**Mn5SbO12 (C2/m): adjusting biaxial strain in the (001) plane to reach a required density**

Problem: determine the biaxial strain in the (001) plane that gives Mn5SbO12 (C2/m) a density of 4.61 g/cm³ ± 0.01 g/cm³. Method: PBE+D3(BJ), as run in GPAW 26.7.0. Calculations are available only at the following settings: 0, +1.2, +2.4 and +3.6 %.

A first calculation at 0 % gives 4.79 g/cm³.

So far the value is too high. It is known that stretching a crystal usually lowers its density. The search therefore moves to +1.2 %, with the result 4.72 g/cm³.

A linear estimate gives about +3.1 %. The next run uses the nearest available setting, +3.6 %, and yields 4.61 g/cm³.

This meets the target of 4.61 g/cm³ within the tolerance. The search is complete.